Status of the search among films that contain oxygen for a wanted electron affinity

The task is to find, among 9 films that contain oxygen, a crystal whose electron affinity is 2.383 eV to within 0.100 eV. Each candidate is calculated separately using GPAW with HSE06@PBE. I did not relax the structures in this step. They come from an earlier relaxation with r2SCAN. Earlier calculations already provide the band gap of each candidate. I list these values here.

| candidate | crystal structure | film | band gap (eV) |
|---|---|---|---|
| NbAlO4(001) | C2/m | 18.5 Å | 5.3 |
| LuInO3(10-11) | R-3 | 9.2 Å | 3.3 |
| GaAgO2(11-20) | R-3m | 7.5 Å | 1.9 |
| NaBrO3(001) | P2_13 | 13.3 Å | 6.2 |
| KBrO3(11-20) | R3m | 11.9 Å | 5.5 |
| GeSnO4(010) | Cmmm | 6.6 Å | 3.0 |
| CsRbO2(100) | Imm2 | 8.4 Å | 2.4 |
| LaOF(0001) | R-3m | 20.1 Å | 6.0 |
| ZnSn2O3(100) | C2/m | 8.9 Å | 2.7 |

Earlier results for films that contain oxygen show that those with a larger band gap mostly have a smaller electron affinity, and I used this to guide my choice.

I started with LaOF(0001). Its electron affinity comes out as 0.752 eV.

The value is too low. So the next pick is NbAlO4(001), whose band gap is smaller, at 5.3 eV. It gives 2.856 eV.

A straight line through the last two results puts the target at a band gap of about 5.5 eV. Of the remaining candidates, KBrO3(11-20) comes nearest (5.5 eV), and it gives 2.040 eV.

After three runs, I have not found the crystal I was looking for. From the results so far and the rule behind the search, it should have a band gap between 5.3 eV and 5.5 eV, but none of the candidates I have not yet tried falls in that range. The closest result was that of KBrO3(11-20), at 2.040 eV.